At which pressure does the band gap of SiGeO4 (P6_3mc) reach 4.581 eV, within 0.060 eV? I answer this question with PBEsol calculations in GPAW. I can only run the calculation at the following settings: 0, 5, 10 and 20 GPa.

The first run, at 0 GPa, gives 3.975 eV.

Since I began at an extreme setting and the value was too low, every remaining candidate lies on one side of it. I therefore move to 10 GPa and obtain 4.709 eV.

I now know the target lies between the results at 0 GPa and 10 GPa. Trying 5 GPa, between those two, I get 4.388 eV.

No setting meets the tolerance. The target of 4.581 eV lies between the results for 5 GPa and 10 GPa, which are neighbours, but neither is close enough. The closest is 10 GPa, with 4.709 eV. A straight line between the two results reaches the target at about 8.0 GPa.